To find a density of states near the Fermi level of 0.602 states/eV per atom within 0.030 states/eV per atom among 17 films that contain titanium, we calculated the candidates one at a time with r2SCAN in the unnamed plane-wave code.

Earlier calculations give the mean nearest-neighbour distance of each candidate, listed below.

```
candidate           crystal structure                     film  mean nearest-neighbour distance (Å)
TiNiSi4(11-20)                   R-3m                    3.6 Å                                 2.29
TiSi(010)                        Pnma                    7.2 Å                                 2.44
TiNb2Mo3(110)                  P4/mmm                    4.5 Å                                 2.60
Ti10Ta5Bi3Sb2(110)                  –  12 Å, Sb at the surface                                 2.80
TiCoMo(010)                      Ima2                    8.8 Å                                 2.44
TiAu4(101)                       I4/m                    6.7 Å                                 2.69
TiSe(11-20)                 NiAs type                    5.0 Å                                 2.49
TiWO4(010)                       Cmmm                    3.4 Å                                 1.92
TiB2(11-20)                    P6/mmm                    6.0 Å                                 1.92
TiTaCN(11-20)                     R3m                    6.1 Å                                 2.05
Zr2TiTaSi4(100)                     –   8 Å, Ta at the surface                                 2.50
Ti5AlSb2(101)                  I4/mcm                   11.5 Å                                 2.71
Ti2Mo5(100)                      C2/m                    9.8 Å                                 2.65
Ti2Pd(101)                     I4/mmm                   14.7 Å                                 2.68
Zr3TiN2(010)                     Amm2                    7.7 Å                                 2.17
TiMo(010)                           –  12 Å, Ti at the surface                                 2.68
TiNbC2(110)                    P4/mmm                    6.6 Å                                 2.14
```

In earlier results for films that contain titanium, the ones with a larger mean nearest-neighbour distance have mostly had a higher density of states near the Fermi level too. We use this to pick the next candidate.

Starting with TiMo(010), we get 1.155 states/eV per atom.

That is too high, so next comes a crystal with a smaller mean nearest-neighbour distance: TiNbC2(110), at 2.14 Å. It gives 0.258 states/eV per atom.

Drawing a straight line through the last two points, the target should sit near a mean nearest-neighbour distance of 2.35 Å. TiNiSi4(11-20) is nearest among those left, with 2.29 Å, and comes out at 0.419 states/eV per atom.

Too low. We move to a larger mean nearest-neighbour distance and try TiSi(010) (2.44 Å), which gives 0.597 states/eV per atom.

This is the crystal the search was after, found after four runs.